**A crystal with a chosen density among crystals that contain oxygen**

The question is which of 10 crystals that contain oxygen reaches a density of 4.4 g/cm³, within 0.2 g/cm³. Each candidate is calculated in turn, with revPBE+D3(BJ) in the unnamed plane-wave code.

Each candidate's mean atomic mass is already available:

```
candidate	mean atomic mass (u)
MnO (rock salt)	35.5
BaTiO3 (cubic perovskite)	46.6
LiO (CsCl type)	11.5
BaTiO3 (P4mm)	46.6
CO2 (I-42d)	14.7
La2O3 (P-3m1)	65.2
Ta2O5 (P2/m)	63.1
NiO (rock salt)	37.3
CeO2 (fluorite)	57.4
NaFeO2 (R-3m)	27.7
```

Earlier data on crystals that contain oxygen: mean atomic mass and density mostly rise together. So a higher mean atomic mass points to a higher density. This guides the selection.

Run 1 is for NiO. It gives 6.7 g/cm³.

Too high. So the next candidate has a lower mean atomic mass. This is LiO, at 11.5 u. Result: 2.6 g/cm³.

A linear estimate places the target near a mean atomic mass of 22.8 u. The next candidate is NaFeO2 (27.7 u), the closest of those remaining, with a result of 4.3 g/cm³.

This crystal meets the target. The search is complete.